Our aim was to tune the pressure until the lattice parameter a of AlCu (CsCl type) came within 0.0030 Å of 2.9384 Å. All runs were done in GPAW 26.7.0 with PBE. Our choice was restricted to the settings we could actually run, which were 0, 2, 4, 6 and 8 GPa.

At 0 GPa, the result is 2.9977 Å. Since pressure usually shortens the lattice parameters and our value was too high, it made sense to try 2 GPa next. That run gave 2.9810 Å.

Following a straight line through the two latest points, the target should be at roughly 7.1 GPa. At 8 GPa, the closest setting available, we get 2.9381 Å. We stopped here, since this result is within the tolerance. In total the search took three runs.